We calculate the formation energy of 8 crystals of space group Fmmm that contain silicon with PET-MAD-S 1.6 in UPET, one candidate at a time, until one comes within 0.040 eV/atom of −0.372 eV/atom. From earlier calculations, the mean nearest-neighbour distance of every candidate is already known:

```
candidate  mean nearest-neighbour distance (Å)
AgSi4                                     2.41
Ti4Si3Ge                                  2.61
VW2Si4Ge2                                 2.59
Ti8Si7Ge                                  2.61
CdSi4                                     2.44
Ti4Si3C                                   2.50
W3Mo2Si10                                 2.58
W2MoSi6                                   2.58
```

In earlier results for crystals of space group Fmmm that contain silicon, the formation energy was mostly lower where the mean nearest-neighbour distance was larger. We use that to pick the next candidate.

1. First up is Ti4Si3Ge. The calculation gives a formation energy of −0.521 eV/atom.
2. We need to go up, so we try W3Mo2Si10, whose mean nearest-neighbour distance of 2.58 Å is smaller. The calculation gives −0.374 eV/atom.

Since the value is within the tolerance, this is the crystal the search was meant to find.